### Lattice parameter a of ZrHfN2 (P-6m2) as a function of share of N replaced by C

A target lattice parameter a of 3.203 Å, with a tolerance of 0.001 Å, is set for ZrHfN2 (P-6m2). The required share of N replaced by C is located by calculations with SevenNet-0 in SevenNet. Only the settings 0, 5.56, 12.5 and 25 % are available for runs.

At 5.56 %, a value of 3.181 Å is obtained in the first run. The value falls short of the target. Since the direction is not known from a single run, a second run is made at 25 %, giving 3.203 Å. The tolerance is met, and the search is concluded after two runs.